**A screen of crystals of space group R3m by minimum direct gap**

Which of 14 crystals of space group R3m has a minimum direct gap of 0.758 eV, within 0.100 eV? The minimum direct gap is calculated for one candidate at a time. The calculations use rev-vdW-DF2 in VASP 6.6.1.

We start from known values. Earlier calculations give the mean nearest-neighbour distance of all candidates, listed here.

\begin{tabular}{lr}
\hline
candidate & mean nearest-neighbour distance (Å) \\
\hline
SrPbPI & 3.023 \\
CuBiNCl & 2.371 \\
Bi2TeO2 & 2.574 \\
WSeS & 2.460 \\
SiC & 1.817 \\
GaBAsP & 2.102 \\
GeBi2Te2S2 & 2.856 \\
GeSe & 2.674 \\
Zn4SnTeSe4 & 2.520 \\
B2SeC & 1.743 \\
InSe & 2.673 \\
Sb2TeO2 & 2.496 \\
As2TeO2 & 2.372 \\
AlBN2 & 1.647 \\
\hline
\end{tabular}

Earlier results cover crystals of space group R3m. In them, the minimum direct gap is mostly smaller where the mean nearest-neighbour distance is larger. This helps decide which candidate to try.

1. The first candidate is InSe. Its minimum direct gap comes out at 0.157 eV.
2. This lies below the target. A smaller mean nearest-neighbour distance should help. WSeS is taken next, with a mean nearest-neighbour distance of 2.460 Å. The result is 1.746 eV.
3. Draw a straight line through the last two results. It reaches the target near a mean nearest-neighbour distance of 2.592 Å. The closest remaining candidate is Bi2TeO2, with 2.574 Å. Its result is 0.415 eV.
4. A straight line through the last two results puts the target at a mean nearest-neighbour distance of about 2.545 Å. Among the crystals left, Zn4SnTeSe4 comes nearest, at 2.520 Å. It gives 0.737 eV.

The value lies within the tolerance. The crystal we wanted has been found.